We look for the biaxial strain in the (001) plane that brings the mean nearest-neighbour distance of Ta2O5 (C2/c) to 1.9182 Å, with a tolerance of 0.0005 Å. The calculations use MACE-MPA-0+D3(BJ) as implemented in MACE 0.3.16. We can run calculations at 0, +0.5, +1 and +1.5 %, and at no other settings.

Our first run is at 0 % and gives 1.9074 Å. It is well established that stretching a crystal usually moves its atoms apart. With the current value too low, the sensible next choice is +1 %, and it yields 1.9143 Å. A linear estimate through the two most recent results points to about +1.57 %. At +1.5 %, the nearest setting available, we get 1.9182 Å. This meets the tolerance, and the search ends here, having taken three runs in total.